We want to find, among 11 sheets that contain bismuth, one whose ionisation energy is 6.0 eV to within 0.1 eV. Each candidate is calculated in turn with PBE0@PBE in GPAW. These calculations start from structures previously relaxed with PBE+D3(BJ). The table below lists the band gap of each candidate, taken from earlier calculations.

```
candidate                   form  band gap (eV)
BiSbI6                  2 layers          3.378
Bi2Te3                  2 layers          1.336
Bi4Se3S3            single layer          2.175
Bi3SbTe6            single layer          1.958
BiSbTeSe2   parallel, Se over Te          1.462
CdBiClO2                2 layers          4.819
Bi2Te2S                 2 layers          1.342
BiI3                    3 layers          3.759
LiBiCl4                 2 layers          4.527
LiBiBr2Cl2              2 layers          4.377
Bi4Te2Se3S              2 layers          1.203
```

Earlier results help here. Among sheets that contain bismuth, those whose band gap is larger mostly have an ionisation energy that is higher, and this guides the choice.

For BiI3, the first candidate, the result is 7.2 eV.

Since the result is too high, we move to Bi3SbTe6, whose band gap of 1.958 eV is smaller. Its result is 5.8 eV.

A linear estimate from the last two results suggests a band gap near 2.215 eV. The closest remaining candidate is Bi4Se3S3, at 2.175 eV, which yields 6.8 eV.

A search of this kind can end without a result, and this one did. The rule that steered the search, together with the values already obtained, places the wanted band gap between 1.958 eV and 2.175 eV. None of the remaining candidates lies in that interval, and the closest result, 5.8 eV, belonged to Bi3SbTe6.